Goal: find the biaxial strain in the (001) plane at which the strain normal to the plane of TiTa5C6 (C2/m) equals -2.27 % to within 0.20 %. Method: SevenNet-0 calculations in SevenNet. Only the following settings can be used in a run: -2.4, -1.2, +1.2 and +2.4 %.

Starting at -2.4 %, the calculation gives 2.49 %. At this point the result is too high. It is known that a crystal that is stretched in a plane usually gets thinner across it. Applying this, the next setting is -1.2 %, and the run gives 1.24 %.

The linear estimate from the last two runs is about +2.2 %. At +2.4 %, the nearest available setting, the result is -2.39 %. This lies within the tolerance around the target, and the search is complete after three runs.